The question for this entry: at which pressure does the lattice parameter c of V2AlC (P6_3/mmc) reach 12.8556 Å, within 0.0100 Å? We answer it with PBEsol calculations in GPAW. Calculations can be done at 0, 3, 6, 9 and 12 GPa, and at no other setting.

Our first setting is 6 GPa. It gives 12.9165 Å. Our last value was too high, and since pressure usually shortens the lattice parameters, we know where to look next. The run at 12 GPa gives 12.8062 Å. From the last two runs, a straight line predicts the target at roughly 9.3 GPa. The nearest setting on offer is 9 GPa. It yields 12.8595 Å. This is within the tolerance, and the search is complete after three runs.